Search for the pressure that sets the Fermi velocity of AlAg (Cmmm)

This section searches for the pressure that gives AlAg (Cmmm) a Fermi velocity of 10.364 ×10⁵ m/s, with a tolerance of 0.020 ×10⁵ m/s. All runs use PBEsol, as implemented in VASP 6.6.1. Calculations are available only at 0, 2.5, 5 and 10 GPa.

A first calculation at 2.5 GPa gives 10.457 ×10⁵ m/s. This exceeds the target. A second run at 5 GPa is needed to find the direction, and it gives 10.353 ×10⁵ m/s. This meets the target of 10.364 ×10⁵ m/s within the tolerance, and no further runs are needed. Interpolating between the runs gives about 4.74 GPa for exactly 10.364 ×10⁵ m/s.